Goal: among 11 films that contain aluminium, find one with a surface energy of 1.96 J/m² within 0.06 J/m². The surface energy is computed with SevenNet-l3i5+D3(BJ) in SevenNet 0.13.0 for one candidate after another.

The table below lists the mean nearest-neighbour distance of each candidate from earlier calculations.

| candidate | crystal structure | film | mean nearest-neighbour distance (Å) |
|---|---|---|---|
| AlGaBP3(010) | Imm2 | 7.2 Å | 2.1357 |
| AlCuNCl(11-20) | P3m1 | 9.7 Å | 1.9695 |
| YAl2N3(100) | P2_1/m | 16.7 Å | 1.9806 |
| ScAlO3(11-20) | R3m | 8.0 Å | 1.8761 |
| YAlO3(11-20) | R-3c | 10.5 Å | 1.9425 |
| AlInAsP(010) | Cc | 4.1 Å | 2.4058 |
| Al2GaP3(010) | Cc | 17.5 Å | 2.3404 |
| Al2In3As3P2(11-20) | R3m | 4.1 Å | 2.4591 |
| AlSb(110) | zinc blende | 13.1 Å | 2.6498 |
| AlGa2N3(11-20) | P3m1 | 4.7 Å | 1.8607 |
| AlP(110) | zinc blende | 5.8 Å | 2.3373 |

Earlier results for films that contain aluminium show that those with a larger mean nearest-neighbour distance mostly have a lower surface energy. This relation guides the choice among the candidates.

Starting with YAl2N3(100), I obtain a surface energy of 3.18 J/m². That is too high, so the next candidate should have a larger mean nearest-neighbour distance. I chose Al2In3As3P2(11-20), whose mean nearest-neighbour distance is 2.4591 Å. It gives 0.70 J/m². A linear estimate from the last two results points to a mean nearest-neighbour distance near 2.2160 Å. The closest remaining crystal is AlGaBP3(010), at 2.1357 Å, which gives 1.16 J/m². I stopped the search at this point. According to the results so far and the rule that guided the selection, a suitable crystal would need a mean nearest-neighbour distance between 1.9806 Å and 2.1357 Å. No remaining candidate on my list meets that condition. The nearest I reached was 1.16 J/m², for AlGaBP3(010), over three runs in total.